# Strain along [010] under uniaxial stress as a control on the density of Pb4TeSeS2 (Cmmm)

Calculations with PET-OMat-S in UPET are used to determine the strain along [010] under uniaxial stress at which Pb4TeSeS2 (Cmmm) has a density of 7.55 g/cm³, to within 0.01 g/cm³. No settings other than -2, -1, 0, +1 and +2 % were considered in the runs.

Starting at -2 %, the result is 7.72 g/cm³. The current value is too high, and the physics offers a clear guide here: stretching a crystal usually lowers its density. Following this, the search turns to -1 %, where the value is 7.66 g/cm³. Fitting a straight line to the last two results gives an estimate of about +0.8 %. The nearest available choice is +1 %, where the calculation returns 7.55 g/cm³. That result is close enough to the target, so no further runs are needed. In total the search took three runs.